With LDA in GPAW 26.7.0, 10 crystals that contain copper are calculated one at a time until a degree of spin polarisation near the Fermi level within 4 % of 99 % is found.

The table below lists the volume per atom of each candidate, taken from earlier calculations.

```
candidate  structure  volume per atom (Å³)
CrCu5           Cmmm                  11.4
Cu2Cl3          R-3c                  16.9
Cu2GeSnO6         R3                  10.2
MnAlCu2      Heusler                  12.0
Mg2CuO3        P-3m1                   9.0
NiCu            P3m1                  10.5
CoCu       NiAs type                  10.5
RbInCuN2       P-4m2                  18.5
FeCu          P4/mmm                  10.9
CoCu2       fluorite                  12.8
```

Earlier results for crystals that contain copper show that those with a larger volume per atom mostly have a lower degree of spin polarisation near the Fermi level. This guides the choice of candidates.

First to be calculated is CrCu5, with 6 %. Below target. Next: Mg2CuO3, smaller volume per atom (9.0 Å³). Result: 100 %. The result matches the target of 99 %, so this crystal is the one looked for, found after two runs.